Which thickness of a film with (100) faces gives GeO2 (rutile) the band gap we want?

I want the band gap of GeO2 (rutile) to come to 1.994 eV, within 0.020 eV, and I search for the thickness of a film with (100) faces that achieves this with PBE+D3 calculations in CP2K. For the structures themselves I relied on a prior relaxation with PBEsol. Runs are available at 6.6, 8.9, 11.1 and 13.3 Å and at no other setting.

The first calculation is at 13.3 Å. It gives 1.894 eV. My first run already used a setting at one end of the range, and its value came out too low. That leaves only settings on one side, so I try 8.9 Å next. It gives 2.143 eV.

8.9 Å and 13.3 Å enclose the target, so 11.1 Å comes next. It gives 1.992 eV. At 11.1 Å I get 1.992 eV, which meets the target of 1.994 eV. The search took three runs.

All runs from this section appear in the table below, in the same order as I made them.

```json
[
  {"thickness (Å)": 13.3, "band gap (eV)": 1.894},
  {"thickness (Å)": 8.9, "band gap (eV)": 2.143},
  {"thickness (Å)": 11.1, "band gap (eV)": 1.992}
]
```